Searching over the share of Bi replaced by Ru to reach a target gap between filled and empty levels for Bi2SeO2 (I4/mmm)

For Bi2SeO2 (I4/mmm), we looked for the share of Bi replaced by Ru at which the gap between filled and empty levels was 0.47 eV, give or take 0.04 eV. We ran r2SCAN in the unnamed code at one setting after another. We restricted ourselves to 0, 3.85, 6.25 and 10 %, because no calculations could be carried out at any other setting.

As a starting point we chose 0 %. The result was 0.83 eV.

We had started at one end of the range, and the result there was already too high. Because no setting lay further out on that side, the search could only continue in the other direction. The next run used 3.85 % and returned 0.64 eV.

A straight line through the last two runs reached the target at about 7.3 %. The nearest setting available was 6.25 %, which gave 0.46 eV.

The value lay within the tolerance, and the search was complete after three runs.

The runs described so far are gathered in the following table, in the order in which they were done.

| share replaced (%) | gap between filled and empty levels (eV) |
|---|---|
| 0 | 0.83 |
| 3.85 | 0.64 |
| 6.25 | 0.46 |